For HfPt2SnSe8 (P2/m), I need the biaxial strain in the (001) plane that brings the strain normal to the plane to -0.98 %, within 0.20 %. The runs use rev-vdW-DF2 in VASP. Runs are possible at -1.5, -0.75, +0.75 and +1.5 % only.

The first run, at +1.5 %, gives -2.35 %.
The value so far is too low. Since a crystal that is stretched in a plane usually gets thinner across it, I moved to +0.75 %, which gave -1.01 %.
This is close enough to -0.98 %. The search ends after two runs.